# Tuning the density of TaAl2 (P6_222) by pressure

We want the pressure at which TaAl2 (P6_222) has a density of 8.124 g/cm³, to within 0.040 g/cm³. To find it we run AM05 in VASP 6.6.1 at several settings. Calculations can be done at 0, 4, 8, 12 and 16 GPa, and at no other setting.

The first run, at 0 GPa, gives 7.915 g/cm³. Our last value was too low, and since pressure raises the density, we know where to look next. The run at 4 GPa gives 8.136 g/cm³. That meets the target of 8.124 g/cm³ within the tolerance, so no further runs are needed. If we interpolate between the runs, the setting for exactly 8.124 g/cm³ comes out near 3.78 GPa.